Which share of Al replaced by Ga brings the volume per atom of AlN (wurtzite) to 10.9 Å³ within 0.1 Å³? Runs with PET-OMat-S in UPET answer this. Calculations exist for 0, 25, 50, 75 and 100 % and for no other settings.

We start at 100 %. The result is 11.8 Å³. After a first run at the end of the range that came out too high, only one direction is left. 75 % gives 11.5 Å³. A linear estimate from the last two runs points to about 25 %. We run the nearest setting, 25 %, and get 10.9 Å³. This lies within the tolerance of the target. The search took three runs.